### Picking, from crystals of space group P3m1, a crystal with a chosen elastic constant C33

Suppose an elastic constant C33 of 729.0 GPa is required, within 8.0 GPa. Which of 10 crystals of space group P3m1 provides it? We calculate candidates one at a time, using MACE with MACE-MPA-0.

For each candidate, the volume per atom from earlier calculations is listed here.

| candidate | volume per atom (Å³) |
|---|---|
| GdLuO3 | 13.55 |
| ZnCd2HgO4 | 16.17 |
| Al3NiCu | 14.21 |
| Mg2SeS | 25.16 |
| ScAl2GaN4 | 11.80 |
| Co2Ag5Pd2Sn3 | 17.38 |
| AlGa3Sb3As | 28.37 |
| SiGe2Sn3 | 28.04 |
| CoCuPd | 13.09 |
| TaWMo2C4 | 10.60 |

Earlier results for crystals of space group P3m1 show that those with a larger volume per atom mostly have a lower elastic constant C33. This guides the choice of the next candidate.

For AlGa3Sb3As, the first candidate, the result is 108.3 GPa.

To bring the value up, the next candidate has a smaller volume per atom: TaWMo2C4 (10.60 Å³). It returns 724.7 GPa.

Since this crystal meets the target, the search is complete after two runs.